Finding a crystal with a given minimum direct gap among crystals that contain silicon

The task was to identify, among 12 crystals that contain silicon, a crystal with a minimum direct gap of 5.309 eV ± 0.200 eV. I calculated candidates one by one using LDA in GPAW. The geometries come from a prior relaxation with r2SCAN. Known mean atomic mass of the candidates:

| candidate | structure | mean atomic mass (u) |
|---|---|---|
| Al2SiO5 | Pnma | 20 |
| Si3Ge | R3m | 39 |
| TiSi2GeO8 | P3m1 | 25 |
| SiO2 | P6_222 | 20 |
| Si7Ge | P-4m2 | 34 |
| Si2GeSnO8 | C2 | 31 |
| ZnBeSi2As4 | I-42m | 54 |
| Si5SnC6 | C2 | 28 |
| SiC | Iba2 | 20 |
| MgZnSiO4 | C2/m | 26 |
| Si4SnC5 | P3m1 | 29 |
| Hf3Si6Ge3N16 | P1 | 41 |

For crystals that contain silicon, earlier results show that a higher mean atomic mass mostly goes with a smaller minimum direct gap, and I choose the next candidate on that basis.

My first calculation was for TiSi2GeO8. It gave 4.533 eV.

Since the value falls short of the target, I took Al2SiO5, whose mean atomic mass is lower at 20 u. The result was 5.297 eV.

This crystal is the one I was looking for.